The task: find the biaxial strain in the (100) plane at which TiRuO4 (Cmmm) has a volume per atom of 10.55 Å³, within 0.05 Å³. We calculate with PET-OMat-S in UPET 0.3.1. Here the calculation accepts only a few settings, namely -3, -1.5, 0, +1.5 and +3 %.

We start with 0 % and obtain 10.81 Å³. The value so far is too high. Since stretching a crystal usually gives it more volume, we move to −3 %, which gives 10.28 Å³. The last two runs, joined by a straight line, put the target at about −1.5 %. We take −1.5 % as the nearest setting and find 10.54 Å³. The result matches 10.55 Å³ within the tolerance, which ends the search.